### Search among crystals that contain boron for a set elastic constant C33

Target: an elastic constant C33 of 80.0 GPa, within 10.0 GPa, for one of 11 crystals that contain boron. Calculations are done one at a time with PET-OMAD-S in UPET. Listed here: formation energy for every candidate, taken from earlier calculations.

```
candidate  structure  formation energy (eV/atom)
TaWB2           R-3m                       −0.43
CuBSe2          P3m1                        0.07
Ga5BP2N4        P3m1                       −0.41
GaInB2N4         I-4                       −0.55
GaBSb2         P-4m2                        0.25
MgTi3B8       P6/mmm                       −0.86
AlBSbP          P3m1                       −0.07
AgBS2            R3m                       −0.01
InB4Sb5          R3m                        0.38
B2SbAs           R3m                        0.23
InB2Sb3         P3m1                        0.38
```

For crystals that contain boron, earlier results link a higher formation energy with a lower elastic constant C33 in most cases. Candidates are picked with this in mind.

Beginning with CuBSe2 gives 207.1 GPa. To bring the value down, InB2Sb3 is chosen (formation energy 0.38 eV/atom, higher). Result: 80.9 GPa. That matches. Search done after two runs.